Target: uniaxial stress of BP (zinc blende) equal to −8.58 GPa ± 0.80 GPa, varying the strain along [110] under uniaxial stress. Method: HSE06, run in VASP. Runs can be performed at -2, -1, +1 and +2 %, and at no other setting.

The search begins at +1 %, where the value obtained is 3.96 GPa.

It is known that more stretching needs more tensile stress. With the present value too high, the next run uses −2 % and gives −8.61 GPa.

The deviation from −8.58 GPa is within the tolerance. The search is complete after two runs.